The task is to find, among 10 crystals of space group Cmc2_1, a crystal with a band gap of 3.8 eV within 0.2 eV. We calculate one candidate after another with r2SCAN, using GPAW 26.7.0.

The table below lists the known mean atomic mass of each candidate.

```
candidate,mean atomic mass (u)
Hf3N2O3,76
Ag2GeS3,64
ZrTa3Si4,93
ScTaO4,48
Zn2CdTe3,104
Pd2As,96
WAs2,111
Al4CO4,20
Pb3IF5,94
Na2SiO3,20
```

The choice follows a trend from earlier results. In crystals of space group Cmc2_1, the band gap is mostly smaller when the mean atomic mass is higher. The search opens with Al4CO4, which gives 4.4 eV. With the result above the target, we turn to a higher mean atomic mass. The candidate ScTaO4 has a mean atomic mass of 48 u and gives 4.1 eV. From a linear estimate based on the last two results, we expect the target near a mean atomic mass of 76 u. The nearest remaining candidate is Hf3N2O3, at 76 u, which yields 3.7 eV. The result falls within the tolerance, so this is the crystal the search is after.